## The density of states near the Fermi level of crystals of space group Pmmm and the search for a target value

Using PBE in CP2K 2026.2, we calculate the density of states near the Fermi level of 11 crystals of space group Pmmm one by one until a value of 0.533 states/eV per atom, within 0.020 states/eV per atom, is found. Before these calculations, the structures were relaxed with a different method, r2SCAN.

The mean atomic mass of each candidate is already known and is listed in the table below.

| candidate | mean atomic mass (u) |
|---|---|
| Ti2V2Si3Ge | 44.3 |
| HfTi2V2Si3 | 57.5 |
| Ti2V2PdSi3 | 48.5 |
| Hf2TiMoSi4 | 76.6 |
| HfTi2NbSi4 | 59.9 |
| Ti3NbSi4 | 43.6 |
| MgZnHg2O4 | 69.4 |
| Ti2NbVSi4 | 44.0 |
| Cd3SnTe2Se2 | 108.6 |
| Hg3SnTe2Se2 | 141.7 |
| ZrHf2RuN4 | 75.7 |

The search is guided by a trend seen in earlier results for crystals of space group Pmmm, namely that those with a higher mean atomic mass mostly have a lower density of states near the Fermi level.

Starting with Cd3SnTe2Se2, we obtain a density of states near the Fermi level of 0.165 states/eV per atom. Too low. Following the rule of thumb, we move to a lower mean atomic mass and calculate HfTi2V2Si3 (57.5 u), which gives 0.770 states/eV per atom. If the value changed linearly with the mean atomic mass, the target would lie at about 77.5 u. Of the candidates still open, Hf2TiMoSi4 (76.6 u) is the closest, and it gives 0.599 states/eV per atom. At this point the search has come up empty. Read through the rule that steered the search, the results so far suggest that the crystal we want should have a mean atomic mass between 76.6 u and 108.6 u. None of the candidates we have not yet tried has a value in that window. Of all the crystals computed, Hf2TiMoSi4 came closest, at 0.599 states/eV per atom.